Pressure as a control of the volume per atom in SiO2 (rutile)

The aim is the pressure that brings the volume per atom of SiO2 (rutile) to 8.083 Å³ within 0.010 Å³. The calculations use rigid-ion Morse in LAMMPS 22 Jul 2025. Calculations are available only at 0, 3, 6, 9 and 12 GPa.

At 0 GPa, the first calculation yields 8.353 Å³. The value so far is too high. Since pressure lowers the volume per atom, the next run used 6 GPa, which gave 8.191 Å³.

Drawing a straight line through the last two results gives about 10.0 GPa for the target. At 9 GPa, the nearest setting available, the result is 8.117 Å³. The last step moved in the right direction but not far enough, so the next run is at 12 GPa, further on. It gives 8.047 Å³. The search ends unsuccessfully: 9 GPa and 12 GPa are neighbours whose results enclose 8.083 Å³, yet both miss the tolerance. Interpolating linearly gives about 10.5 GPa. Of the two, 9 GPa is closer, at 8.117 Å³.